In this part we want to find the strain along [100] under uniaxial stress at which the mean nearest-neighbour distance of Al3As2P (I-4m2) reaches 2.4249 Å, within 0.0007 Å. To answer this we ran calculations with PBE in VASP. The runs were limited to -2.25, -1.5, -0.75 and 0 %, so no other settings were available to us.

The run at 0 % comes out at 2.4390 Å.

Our current value is too high. From physics we expect that stretching a crystal usually moves its atoms apart. Following that, we chose -0.75 %, and it gave 2.4342 Å.

A straight line through the last two runs reaches the target at about -2.20 %. The nearest setting we can use is -2.25 %, and it gives 2.4247 Å.

This meets the target of 2.4249 Å within the tolerance, which ends the search.